The question here is the biaxial strain in the (110) plane at which the density of Cs2SnPbBr6 (P4/mmm) comes to 4.16 g/cm³, within 0.01 g/cm³. It is answered by calculations with PET-OMat-S in UPET 0.3.1. Calculations can be done at -2.4, -1.2, 0, +1.2 and +2.4 % and at no other setting.

The search begins at +2.4 %, with a result of 4.11 g/cm³. It is known that stretching a crystal usually lowers its density. With the current value too low, the search continues at 0 %, which yields 4.21 g/cm³. A straight line through the two latest results crosses the target near +1.2 %. The closest available setting is +1.2 %, and it yields 4.16 g/cm³. The result lies close enough to 4.16 g/cm³, so the search stops after three runs.